In this exercise we look among 13 crystals of space group P4/mmm that contain oxygen for one with an elastic constant C44 of 74.6 GPa, within 4.0 GPa. The elastic constant C44 is calculated for one candidate at a time with PBE in Quantum ESPRESSO 7.5. The following table shows the formation energy for each candidate, as obtained in earlier calculations.

```
candidate  formation energy (eV/atom)
Ca2NbAlO6                       -2.91
Ba2NbAlO6                       -2.87
Sr2ZrPbO6                       -2.43
BaSrSeO                         -2.05
BaSrSO                          -2.18
Ba2ZrPbO6                       -2.45
ZrTiPb2O6                       -2.33
Mg3ZnO4                         -2.34
SrHf2PbO6                       -2.94
BaPbO2                          -1.74
Ba2AlSbO6                       -2.33
BaSrTeO                         -1.71
NbAlPb2O6                       -2.12
```

Among crystals of space group P4/mmm that contain oxygen, earlier results show that the elastic constant C44 is mostly lower when the formation energy is higher, which gives us a sensible order in which to test the candidates.

The calculation for BaSrTeO, our first candidate, yields 17.0 GPa. Because the value is below the target, we look for a lower formation energy and take ZrTiPb2O6 (-2.33 eV/atom). Its result is 77.1 GPa. So ZrTiPb2O6 is the crystal we were looking for, with a value of 77.1 GPa, found after two runs.